To find the share of Mg replaced by Ca at which the density of Mg4OF6 (P4_2/nmc) is 3.327 g/cm³, within 0.010 g/cm³, I ran a series of calculations with PBEsol in VASP. The settings open to us are 0, 12.5, 50, 75 and 100 %, and no other values can be run.

The first setting was 100 %, with a result of 3.069 g/cm³. Since the starting run sat at the extreme end of the range and its result was already too low, the search could only move the other way. I tried 75 % next and got 3.111 g/cm³. This was in the right direction but still short, so I continued to 50 % and got 3.166 g/cm³.

Going on in the same direction, to 12.5 %, seemed the natural next step, since the last one had not gone far enough. The result there was 3.257 g/cm³. Since the last step helped but did not go far enough, I pushed on to 0 %, where the result was 3.333 g/cm³. This run, at 0 %, gave 3.333 g/cm³, which is close enough to 3.327 g/cm³, and so five runs were enough.